For YOF (R-3m), we search for the biaxial strain in the (0001) plane that brings the band gap to 4.90 eV, accepting any result within 0.01 eV. All runs use PBEsol in VASP. Runs are available at -2.4, -1.2, 0, +1.2 and +2.4 % and at no other settings.

Starting at 0 %, we get a result of 4.96 eV. The result is too high, but a single run says nothing about which way to go. A second run at -2.4 % gives 5.13 eV. A straight line through the last two runs reaches the target at about +0.8 %. The nearest available setting is +1.2 %, which gives 4.90 eV. That is within the tolerance, and the search stops here, after three runs in total.